Search over the biaxial strain in the (001) plane for InP (zinc blende), target mean nearest-neighbour distance 2.545 Å, tolerance 0.001 Å. Method Vashishta, program LAMMPS. Settings that can be run are limited to -1, -0.5, 0, +0.5 and +1 %.

Starting at 0 %, the result is 2.541 Å.

Current value: too low. Since stretching a crystal usually moves its atoms apart, the next setting is +1 %. Result: 2.549 Å.

The last two runs, joined by a straight line, put the target near +0.50 %. At +0.5 %, the nearest setting, the result is 2.545 Å.

That meets the target 2.545 Å within tolerance. Search stopped after three runs.